Matching a target surface energy within films with (11-20) faces

This section searches 11 films with (11-20) faces for a surface energy of 1.15 J/m², with a tolerance of 0.08 J/m². The surface energy is calculated for each candidate in turn, with PBEsol in GPAW 26.7.0. The following values of mean nearest-neighbour distance come from earlier calculations on the candidates.

| candidate | crystal structure | film | mean nearest-neighbour distance (Å) |
|---|---|---|---|
| TiSiC2(11-20) | P6_3mc | 6.4 Å | 1.87 |
| SrCdF4(11-20) | R-3m | 5.9 Å | 2.31 |
| Zn2TeSe(11-20) | R3m | 8.3 Å | 2.45 |
| AlInTeC(11-20) | R3m | 3.9 Å | 2.12 |
| TaSi3C4(11-20) | P3m1 | 4.7 Å | 1.85 |
| NbMoB4(11-20) | P6/mmm | 4.6 Å | 1.95 |
| MoSiC2(11-20) | P6_3mc | 6.2 Å | 1.87 |
| Si4GeC(11-20) | P3m1 | 5.4 Å | 2.13 |
| CuRhO2(11-20) | R-3m | 9.2 Å | 1.88 |
| Ga2CS(11-20) | R3m | 10.5 Å | 2.06 |
| Si3GeSnC3(11-20) | P3m1 | 8.4 Å | 1.95 |

Among films with (11-20) faces, a larger mean nearest-neighbour distance has mostly gone with a lower surface energy in earlier results, and the search uses this as a guide.

1. Starting with AlInTeC(11-20), the surface energy comes out at 0.64 J/m².
2. The result is below the target. The next candidate, NbMoB4(11-20), has a smaller mean nearest-neighbour distance of 1.95 Å and gives 2.75 J/m².
3. A straight line through the last two results puts the target at a mean nearest-neighbour distance of about 2.08 Å. Among the crystals left, Ga2CS(11-20) comes nearest, at 2.06 Å, and gives 1.11 J/m².

This is the crystal the search was looking for, found after three runs.